**Finding a suitable density among crystals of space group Fm-3m**

We have 12 crystals of space group Fm-3m and want one with a density of 17.2 g/cm³, within 0.5 g/cm³. The density is calculated for one candidate at a time, with PBE using the unnamed code. We start from the mean atomic mass, which is known for all candidates. It is listed here:

| candidate | mean atomic mass (u) |
|---|---|
| ZrSi7 | 36 |
| Cu8H | 57 |
| Pt | 195 |
| InSb3 | 120 |
| CoW3 | 153 |
| Zn3H | 49 |
| WTe2 | 146 |
| Cs2AgBiF6 | 70 |
| Sn3C | 92 |
| Mg8O7 | 20 |
| K3Eu | 67 |
| ZrTlF6 | 51 |

Earlier results for crystals of space group Fm-3m show that those with a higher mean atomic mass mostly have a higher density, and this guides the choice of candidates.

1. Our first choice is K3Eu, and its density turns out to be 1.7 g/cm³.
2. That is too low, so the next candidate should have a higher mean atomic mass: CoW3, at 153 u. It gives 17.0 g/cm³.

With this result the search ends: this crystal is the one that was looked for.